The strain normal to the plane of FeCoNi (I4mm) depends on the biaxial strain in the (100) plane. Runs with PBE in VASP are used to find where it comes to 2.04 %, within 0.20 %. Runs can only be done at -2, -1, +1 and +2 %. Nothing in between is available.

The first run, at +2 %, gives -1.52 %.
The value so far is too low. Since a crystal that is stretched in a plane usually gets thinner across it, the next run moves to +1 %, which gives -0.84 %.
The last step went the right way but not far enough, so the next run is at -1 %. It gives 0.94 %.
A straight line through the two latest runs crosses the target at about -2.2 %. The run at -2 %, nearest to this, gives 1.92 %.
The target of 2.04 % is met within the tolerance, and the search finishes after four runs.